# Finding a crystal with a chosen bulk modulus among crystals of space group Amm2

We have 14 crystals of space group Amm2 and want one whose bulk modulus is 39.54 GPa, give or take 6.00 GPa. We calculate the bulk modulus for one candidate after another with PET-OMat-S in UPET 0.3.1.

Earlier calculations tell us the mean nearest-neighbour distance of all the candidates. Let us write them down.

```
candidate      mean nearest-neighbour distance (Å)
In8Ge2Sb4SeS                                  2.73
ZrHf2Ti5N4                                    2.12
Cd3CoSeS3                                     2.46
Cd4TeSe2S                                     2.65
Ti3AlCoNiRh2                                  2.60
VW2N3                                         2.15
Co5AuSn2                                      2.57
AlGa3SbAsP2                                   2.44
La2Ni4SiGe3                                   2.52
Co7Cu3                                        2.47
MnFeCoNi9                                     2.48
Al5CoPt3Ru                                    2.59
GaIn3As4                                      2.59
Ti2TaNiPd2Ge3                                 2.50
```

Earlier results for crystals of space group Amm2 show that those with a larger mean nearest-neighbour distance mostly have a lower bulk modulus. We use that to pick which candidate to try.

We begin with Ti3AlCoNiRh2 and get 163.35 GPa.

The result is above the target, so we go for a larger mean nearest-neighbour distance. With In8Ge2Sb4SeS, at 2.73 Å, we get 39.60 GPa.

This crystal fits 39.54 GPa, and the search ends here after two runs.